# Finding a crystal with a set transverse speed of sound among crystals that contain tantalum

The question in this part is which of 12 crystals that contain tantalum has a transverse speed of sound of 4.1 km/s, within 0.1 km/s, where the transverse speed of sound is calculated for one candidate at a time with PBEsol in VASP 6.6.1. The volume per atom of each candidate is already known from earlier calculations and is listed in the table below.

| candidate | volume per atom (Å³) |
|---|---|
| TaGaO4 (P2/c) | 10.64 |
| BaTaSbO6 (F-43m) | 13.93 |
| TiTaCu (P4/nmm) | 15.15 |
| Ba2TaSnO6 (P4/mmm) | 14.51 |
| Ta2Al3Pt (R-3m) | 15.31 |
| Ta2CdO6 (C2/m) | 13.34 |
| TaNbP2O10 (P4mm) | 12.06 |
| YTaSi2O8 (I-4) | 9.89 |
| TaAlIr2 (P4/mmm) | 14.50 |
| TaMo2 (P4/mmm) | 16.00 |
| Ti3TaC4 (Pm-3m) | 10.21 |
| TaCu3SeS3 (R3m) | 20.52 |

For crystals that contain tantalum, earlier results indicate that a larger volume per atom usually goes together with a lower transverse speed of sound. This helped in deciding which candidate to try.

The search begins with TaGaO4, for which the calculation gives 3.3 km/s.

This is too low, so the next candidate should have a smaller volume per atom: YTaSi2O8, with a volume per atom of 9.89 Å³, which gives 4.1 km/s.

As this falls within the allowed deviation from 4.1 km/s, this crystal is the one that was sought, and the search stopped here.